# Finding a crystal with a set formation energy among crystals of space group Pm

Goal: find, among 9 crystals of space group Pm, a crystal whose formation energy is -0.31 eV/atom give or take 0.05 eV/atom. Method: PBEsol, code: Quantum ESPRESSO, one crystal per run. From earlier calculations we already know the volume per atom of every candidate. Here they are:

```
candidate    volume per atom (Å³)
HfPt4Si3                    16.00
AlGa2BN4                     9.68
YScGa2N4                    13.45
Sc3Al3B2N8                  10.61
Zr4Nb2CN5                   11.46
Ni2CuAg3Sn2                 15.44
Ni4SiSn3                    15.21
Mg2ZnCdO4                   12.85
Ni3PtSi3Ge                  12.92
```

To pick candidates we lean on earlier results for crystals of space group Pm: those with a larger volume per atom mostly have a higher formation energy.

We start with Ni2CuAg3Sn2, which gives -0.01 eV/atom. Too high. The next candidate is Ni4SiSn3, with a smaller volume per atom of 15.21 Å³, and it gives -0.29 eV/atom. This is within the tolerance, so the search ends with this crystal after two runs.